This protocol describes a search through 9 crystals of three elements for a formation energy of -1.18 eV/atom, within 0.05 eV/atom. The candidates are calculated one by one with the unnamed code at the r2SCAN level.

The following table gives, for each candidate, the mean nearest-neighbour distance as found in earlier calculations.

```
candidate  structure  mean nearest-neighbour distance (Å)
Ta6RhIr         Pm-3                                 2.64
ScPO4            I-4                                 1.60
HfSi2Ge3          Cm                                 2.43
Al3InN4         P3m1                                 1.91
Al5Sb3As2       Imm2                                 2.53
CoNiS2          R-3m                                 2.15
CuRuMo2         P4mm                                 2.63
ThRu2Pb2      I4/mmm                                 2.81
AlCuSn          Ima2                                 2.64
```

To guide the choice, we rely on a trend seen in earlier results for crystals of three elements: where the mean nearest-neighbour distance is larger, the formation energy is mostly higher as well.

1. We begin with Ta6RhIr. Result: -0.45 eV/atom.
2. Too high. The next candidate should have a smaller mean nearest-neighbour distance, so we take HfSi2Ge3, whose mean nearest-neighbour distance is 2.43 Å. Result: 0.15 eV/atom.
3. Against expectation, the value for HfSi2Ge3 moved away from the target. We keep in mind that the mean nearest-neighbour distance is only a rough guide and carry on. We are above the target and go to a smaller mean nearest-neighbour distance: the calculation for Al3InN4, with a mean nearest-neighbour distance of 1.91 Å, yields -1.15 eV/atom.

The search is complete: this is the crystal we were after, found after three runs.